In this example we search among 10 crystals of space group P6_3/mmc that contain bromine. The goal is a density of 12.59 g/cm³, within 0.20 g/cm³. We run PBE calculations in VASP, one candidate after another.

The mean atomic mass does not need to be calculated. The table below gives it for every candidate.

```
candidate	mean atomic mass (u)
ZrSeBr	83.37
RbBr	82.69
KBr	59.50
SnBrCl3	60.99
TiH3Br	26.16
VRhBr2	78.41
TaBr5	96.75
HgBr3	110.08
Au3Br	167.70
OsBr2	116.68
```

Earlier results for crystals of space group P6_3/mmc that contain bromine show a trend. Those with a higher mean atomic mass mostly have a higher density. We use this to guide our choice.

1. First we calculate TiH3Br. The result is 3.32 g/cm³.
2. The result is below what we want. We turn to OsBr2, which has a higher mean atomic mass of 116.68 u. Its calculation gives 6.99 g/cm³.
3. This result is too low. So we pick a crystal with a higher mean atomic mass. We choose Au3Br, whose mean atomic mass is 167.70 u. It gives 12.58 g/cm³.

That is a match. The crystal meets the target of 12.59 g/cm³, and the search ends after three runs.